Finding the wanted Fermi velocity among crystals of space group I4/mmm

Among 12 crystals of space group I4/mmm, I look for one with a Fermi velocity of 2.71 ×10⁵ m/s, within 0.40 ×10⁵ m/s, calculating one candidate at a time with WC in FLEUR. The structures come from an earlier relaxation with r2SCAN, not with the method used here. For each candidate, the mean atomic mass is already known. The table gives it.

```
candidate  mean atomic mass (u)
Nb2W                     123.22
AlAg2                     80.91
Zr2Pd                     96.29
NbNi3                     67.25
TaNi3                     89.26
AlMo2                     72.96
InNi3                     72.72
Rh                       102.91
InAu3                    176.43
Cd                       112.41
VNi3                      56.76
LiCu3                     49.39
```

Among crystals of space group I4/mmm, a higher mean atomic mass mostly goes with a higher Fermi velocity, according to earlier results. That guides which candidate I try.

The first candidate is Rh, with a Fermi velocity of 5.21 ×10⁵ m/s. The value is too high. Next is AlAg2, with a lower mean atomic mass of 80.91 u, and it gives 11.82 ×10⁵ m/s. The result for AlAg2 moves away from the target, against the rule of thumb, so the mean atomic mass is not all that counts. Since the result lies above the target, I pick VNi3, whose mean atomic mass is lower at 56.76 u. It gives 2.71 ×10⁵ m/s. That is within the tolerance, so this is the crystal the search was for.